Finding the strain along [0001] under uniaxial stress at which Al4In3As4P3 (R3m) has a given minimum direct gap

The task is to find the strain along [0001] under uniaxial stress at which Al4In3As4P3 (R3m) has a minimum direct gap of 0.670 eV. A deviation of 0.010 eV is allowed. Each run is a calculation with LDA, done in CP2K. The structures used here come from an earlier relaxation with PBEsol. Calculations are available only at -1.6, -0.8, 0, +0.8 and +1.6 %.

First, a run at 0 %. This gives 0.735 eV. The value exceeds the target. A second point is needed to see the trend. At -0.8 % we get 0.798 eV.

Fit a straight line to the last two points. The target falls at about +0.83 %. So the next run is at +0.8 %. It gives 0.665 eV. The result lies within the tolerance. We are done after three runs.